The question addressed here is which of 12 crystals of space group R3m has an isotopically pure lattice thermal conductivity at 300 K of 19.13 W/(m K), within 1.00 W/(m K). The isotopically pure lattice thermal conductivity at 300 K is calculated with r2SCAN in VASP 6.6.1 for one candidate at a time. Each candidate's mean atomic mass is available beforehand and is given in the following table.

```
candidate    mean atomic mass (u)
AlInAsP                      61.9
GaAlAs2                      61.6
InAlSb2                      96.3
AlTlAsP                      84.3
Al3Ga2As3P2                  50.7
AlGaSbAs                     73.3
Al3In2As3P2                  59.7
AlGaAsP                      50.7
Al4CdAs4Te                   64.8
AlInAs2                      72.9
Si7Ge                        33.7
GaAlSb2                      85.1
```

Earlier results for crystals of space group R3m show that those with a higher mean atomic mass mostly have a lower isotopically pure lattice thermal conductivity at 300 K, and this trend guides the choice of candidates.

1. The first crystal calculated is GaAlSb2, which gives 42.28 W/(m K).
2. The result lies above the target, so the next candidate should have a higher mean atomic mass. This is InAlSb2, whose mean atomic mass is 96.3 u, and it yields 18.45 W/(m K).

It follows that this is the crystal being looked for, found after two runs.